Sought here is a crystal among 8 crystals of space group Cc with an effective electron mass of 0.58 mₑ, within 0.01 mₑ. Values come from r2SCAN in VASP, one candidate at a time. Before the calculations, each structure was relaxed with PBE. Earlier calculations give the band gap of each candidate:

| candidate | band gap (eV) |
|---|---|
| InP3O9 | 5.1 |
| GeO2 | 4.0 |
| SnSiO4 | 3.4 |
| SnO2 | 2.6 |
| Na3WN3 | 2.0 |
| SiGeN2O | 4.2 |
| GeSeS | 2.3 |
| SiO2 | 6.2 |

For crystals of space group Cc, a larger band gap has mostly gone with a smaller effective electron mass in earlier results. The choice is guided by that.

1. A first calculation, for SiO2, returns 0.55 mₑ.
2. Too low. Turning to a smaller band gap, the next candidate is InP3O9 (5.1 eV), which gives 0.59 mₑ.

This is the crystal that was looked for. It meets 0.58 mₑ, and the search needed two runs.